The question is at which pressure the lattice parameter a of SiO2 (rutile) reaches 4.0980 Å, within 0.0020 Å, and non-SCC DFTB calculations in DFTB+ 25.1 are used to find it. Only 0, 2, 4 and 8 GPa are available as settings for the runs.

A first calculation at 4 GPa comes out at 4.0907 Å. At this point the result is too low. We know that pressure usually shortens the lattice parameters, so the search moves to 2 GPa, and that run gives 4.0988 Å. That meets the target within the tolerance, so we can stop here.